# Finding the biaxial strain in the (100) plane at which ScNbPb2O6 (Amm2) reaches a target density

Which biaxial strain in the (100) plane gives ScNbPb2O6 (Amm2) a density of 7.54 g/cm³, within 0.02 g/cm³? Runs with MACE-MPA-0 in MACE 0.3.16 are carried out until this is settled. The setup permits calculations at -4.5, -3, -1.5 and 0 %, and no other values can be chosen.

Starting at 0 %, the value comes out as 7.40 g/cm³. It is known that stretching a crystal usually lowers its density. With the present value too low, the search therefore continues with -3 %, and the result is 7.70 g/cm³. The last two runs suggest, by a linear estimate, a setting of about -1.4 %. The closest one available is -1.5 %, and it yields 7.55 g/cm³. This result lies within the tolerance of the target, and the search ends here.

A complete list of the runs, given in the order in which they were performed, appears in the table below.

| strain (%) | density (g/cm³) |
|---|---|
| 0 | 7.40 |
| -3 | 7.70 |
| -1.5 | 7.55 |